It is to be determined at which biaxial strain in the (0001) plane an in-plane stress of 5.0 GPa ± 0.9 GPa is obtained for Si5PbN8 (R-3m). PBE calculations are run in GPAW 26.7.0 for this. Runs may be carried out at -1.5, -0.75, +0.75 and +1.5 %, and at no other settings.

At -1.5 %, a value of -9.6 GPa is found in the first run. It is known that more stretching needs more tensile stress. With the current value too low, the search was therefore moved to +0.75 %, which gave 4.4 GPa. The target of 5.0 GPa is reached within the tolerance. No further settings were tried.